We wanted to find the biaxial strain in the (110) plane at which the mean nearest-neighbour distance of AlP (zinc blende) came to 2.375 Å, within 0.002 Å, and answered this with PBEsol calculations in VASP 6.6.1. Only -1.6, -0.8, 0, +0.8 and +1.6 % were open to calculation, so the answer had to be chosen from among these values.

The search started with a run at 0 %, which gave 2.369 Å. The result so far was too low. Since stretching a crystal usually moves its atoms apart, the next run used +1.6 %, which gave 2.378 Å. Treating the last two results as lying on a straight line gave an estimate of about +1.07 %, so the next run was made at +0.8 %, yielding 2.374 Å. The result was close enough to 2.375 Å, within the tolerance, and the search stopped here.